Here the task is to find, among 12 crystals of space group P4/mmm, a crystal with a maximum zone-centre phonon frequency without LO shift of 377 cm⁻¹, within 8 cm⁻¹. The maximum zone-centre phonon frequency without LO shift is calculated in UPET 0.3.1 with PET-OMat-S, candidate by candidate. Previous calculations provide the mean nearest-neighbour distance for all candidates.

| candidate | mean nearest-neighbour distance (Å) |
|---|---|
| NaLaAsI | 3.0946 |
| CaSn2Pb | 3.3773 |
| MgCuPBr | 2.5878 |
| Nb5V4W | 2.7557 |
| TiNi2W | 2.6584 |
| NiAg | 2.7003 |
| Na2AgN | 2.2375 |
| Mn6SiGe | 2.5418 |
| In2Cu | 2.7783 |
| NbInNi2 | 2.6677 |
| CsLaSn2S6 | 2.7314 |
| K4SrSe2I2 | 3.2363 |

Previous results for crystals of space group P4/mmm show mean nearest-neighbour distance and maximum zone-centre phonon frequency without LO shift mostly moving in opposite directions, those with a larger mean nearest-neighbour distance having a lower maximum zone-centre phonon frequency without LO shift. This guides the selection.

The search starts with Nb5V4W, which gives 236 cm⁻¹. Too low a result calls for a smaller mean nearest-neighbour distance. The choice falls on Na2AgN, whose mean nearest-neighbour distance is 2.2375 Å, and it gives 592 cm⁻¹. The last two results, joined by a straight line, point to a mean nearest-neighbour distance of about 2.5505 Å. The next candidate is Mn6SiGe, whose mean nearest-neighbour distance of 2.5418 Å comes closest, and it gives 345 cm⁻¹. After three runs, the search closes without a crystal of the required kind. The rule applied throughout, together with the values obtained, points to a mean nearest-neighbour distance between 2.2375 Å and 2.5418 Å, yet no remaining candidate lies in that range. Of the computed crystals, Mn6SiGe comes nearest, with 345 cm⁻¹.